To find the thickness of a hydrogen-capped film with (10-10) faces at which the electron affinity of SiGe3 (P6_3mc) is 3.55 eV, within 0.03 eV, I ran a series of calculations with PBEsol in VASP. Runs are possible only at 3.4, 6.9, 10.3 and 13.7 Å, so that is the set of settings to choose from.

To begin with I tried 3.4 Å, which gave 3.20 eV. Because the run at the end of the range already gave too low a value, the remaining candidates all lay on one side of it. Of those, 10.3 Å was next, and it gave 3.69 eV. The results at 3.4 Å and 10.3 Å lie on either side of the target, so I ran 6.9 Å, which sits between them. It came out at 3.55 eV. Since this lies within the tolerance, the search was complete after three runs.